# Search among crystals of space group Pmm2 that contain phosphorus for a given longitudinal speed of sound

Using PET-MAD-S 1.6 in UPET 0.3.1, the longitudinal speed of sound is calculated for candidates from 9 crystals of space group Pmm2 that contain phosphorus in turn until one lies within 0.100 km/s of 3.709 km/s. The following table gives the known mean atomic mass of each candidate.

| candidate | mean atomic mass (u) |
|---|---|
| GaTlAsP | 95 |
| GaIn5BiP5 | 84 |
| AlGa3Sb3P | 79 |
| Al3InSb2AsP | 68 |
| Al3InSbP3 | 51 |
| Al4As3P | 45 |
| Al5InP6 | 36 |
| In4Sb3P | 107 |
| Al4AsP3 | 34 |

The candidates are crystals of space group Pmm2 that contain phosphorus. For such crystals of space group Pmm2 that contain phosphorus, earlier results link a higher mean atomic mass with a lower longitudinal speed of sound in most cases. The choice relies on this link.

For the first candidate, Al5InP6, the longitudinal speed of sound comes out as 6.915 km/s. To bring the value down, In4Sb3P is calculated next, with a higher mean atomic mass of 107 u. It yields 3.744 km/s. This crystal meets the target, which ends the search.